**ZnS (R3m): setting the band gap by varying the strain along [0001] under uniaxial stress**

For ZnS (R3m), the strain along [0001] under uniaxial stress is sought at which the band gap comes to 2.025 eV (within 0.010 eV). Calculations with PBEsol in VASP 6.6.1 were used for this. Runs can only be performed at the following settings: -1, 0, +1 and +2 %.

The first run, at +1 %, gives 2.052 eV. Because the value lies above the target and the direction is unknown after one run, a run at -1 % followed. It gives 2.104 eV.

From a straight line through the two most recent results, the target should be met near +2.0 %. The run was made at +2 %, the nearest possible setting, giving 1.993 eV. Between the adjacent settings +1 % and +2 %, the result passes through the target of 2.025 eV, but both values miss it by more than the tolerance. The best available setting is therefore +1 %, with 2.052 eV. A linear estimate puts the crossing at about +1.5 %.